The question for this part of the work was at what strain along [001] under uniaxial stress the volume per atom of TaNbO5 (Pm) comes to 14.371 Å³, within 0.009 Å³. We answered it with MACE-MPA-0 calculations in MACE 0.3.16. The set of settings we were able to run comprises -3, -1.5, +1.5 and +3 % and nothing else.

The search opened with a run at -1.5 %, which gave 14.280 Å³. The value obtained so far was too low, and since stretching a crystal usually gives it more volume, the search moved to +1.5 %, which gave 14.370 Å³. This lies within the tolerance, so the search ended here after two runs.